**The thickness of a film with (101) faces at which Zr2Ni (I4/mcm) attains a chosen mean nearest-neighbour distance**

Using UPET 0.3.1 with PET-OMat-S, we looked for the thickness of a film with (101) faces at which Zr2Ni (I4/mcm) attains a mean nearest-neighbour distance of 2.6154 Å, accepting results within 0.0040 Å. Runs are available at 4.1, 6.1, 8.2 and 10.2 Å and at no other settings.

Our first calculation was done at 6.1 Å. It yields 2.6045 Å. That falls short of the target. To find out which way the setting should move, we ran a second calculation at 10.2 Å, which gives 2.6346 Å. Since the target falls between the values obtained at 6.1 Å and 10.2 Å, the next run was placed at 8.2 Å, which yields 2.6139 Å. This is within the tolerance of the target value, so the search ends here after three runs.